Ionisation energy across films with (110) faces that contain fluorine: finding a crystal with a set value

Among 10 films with (110) faces that contain fluorine, we search for one with an ionisation energy of 7.50 eV within 0.20 eV, calculating each candidate separately with HSE06@PBE in GPAW 26.7.0. Before these calculations, all structures were relaxed with a different method, PBE.

Here are the candidates together with their band gap, taken from earlier calculations.

| candidate | crystal structure | film | band gap (eV) |
|---|---|---|---|
| LiAgF2(110) | I-42d | 3.7 Å | 4.54 |
| CdF2(110) | fluorite | 3.9 Å | 5.22 |
| Na4H3F(110) | P4/mmm | 7.2 Å | 4.34 |
| CaHF(110) | half-Heusler | 11.6 Å | 4.94 |
| CsKF2(110) | P4/mmm | 11.7 Å | 6.28 |
| K2SiF6(110) | Fm-3m | 11.7 Å | 8.85 |
| LaOF(110) | half-Heusler | 4.1 Å | 5.53 |
| SrCa2F6(110) | Immm | 13.0 Å | 8.52 |
| CsRbGeF6(110) | F-43m | 9.5 Å | 8.11 |
| Na2BrF(110) | P4/mmm | 5.6 Å | 6.17 |

Since earlier results for films with (110) faces that contain fluorine show that a larger band gap mostly comes with a higher ionisation energy, the band gap serves as a guide.

We begin with CdF2(110) and obtain 9.56 eV. Too high, then. Next is Na4H3F(110), whose band gap of 4.34 eV is smaller, and it yields 5.06 eV. A straight line through the last two results puts the target at a band gap of about 4.82 eV. Of the remaining candidates, CaHF(110) (4.94 eV) comes nearest and gives 5.71 eV. Taken together, the results so far and the rule that guided the search place the wanted crystal at a band gap between 4.94 eV and 5.22 eV. None of the untried candidates falls in that interval, so the search ends here without a match. The closest result was that of CaHF(110), at 5.71 eV.